We search 8 films with (001) faces that contain antimony for a crystal whose surface energy is 0.56 J/m² to within 0.03 J/m². Each candidate is calculated separately with SevenNet-l3i5, using SevenNet. The following table collects the mean nearest-neighbour distance of the candidates, as obtained in earlier calculations.

| candidate | crystal structure | film | mean nearest-neighbour distance (Å) |
|---|---|---|---|
| Sb3N5(001) | Cmcm | 5.2 Å | 2.04 |
| NaMgSb(001) | P4/nmm | 7.6 Å | 3.10 |
| PdSb2(001) | Pa-3 | 6.5 Å | 2.66 |
| PtSb2(001) | Pa-3 | 9.8 Å | 2.67 |
| SnSb(001) | rock salt | 12.2 Å | 2.98 |
| RuSbTe(001) | P2_1/c | 12.1 Å | 2.60 |
| Ti3Sn2Sb2(001) | C2/m | 16.1 Å | 2.80 |
| CoSbS(001) | P2_13 | 5.8 Å | 2.32 |

The choice is guided by earlier results for films with (001) faces that contain antimony, in which a larger mean nearest-neighbour distance mostly goes with a lower surface energy.

1. First, SnSb(001) is calculated, with a result of 0.16 J/m².
2. The result lies below the target, so we pick PtSb2(001), whose mean nearest-neighbour distance of 2.67 Å is smaller. Its result is 0.58 J/m².

With this result inside the tolerance, the search stops here, after two runs.